### Matching a wanted band gap for Si2GeO6 (C2) by adjusting the biaxial strain in the (001) plane

For Si2GeO6 (C2), which biaxial strain in the (001) plane brings the band gap to 4.395 eV, within 0.006 eV? Each trial is a PBEsol calculation in VASP. The available settings are 0, +1.2, +2.4 and +3.6 %. There are no runs at any other setting.

The first run is at 0 % and gives 4.476 eV. Too high at an extreme setting means the search can only move one way. The next run uses +1.2 % and returns 4.439 eV.

A linear estimate from the last two runs gives about +2.6 %. The closest available setting is +2.4 %, and it gives 4.399 eV. 4.399 eV at +2.4 %: on target. In total, three runs.